# SiO2 (Pna2_1): the strain along [001] under uniaxial stress required for a prescribed transverse strain

To determine at which strain along [001] under uniaxial stress the transverse strain of SiO2 (Pna2_1) comes to −0.08 % (within 0.02 %), we performed a series of MACE-MPA-0 calculations with MACE 0.3.16. Runs can be carried out only at -3, -1.5, +1.5 and +3 %, with no intermediate settings.

The search starts at −1.5 % with a result of 0.05 %.

It is known that a crystal that is stretched in one direction usually shrinks across it. As the value reached so far is too high, the search moves to the side this points to, where +1.5 % gives −0.09 %.

This value is within the tolerance, so the search ends after two runs.

Interpolation between the runs places the setting for exactly −0.08 % at roughly +1.29 %.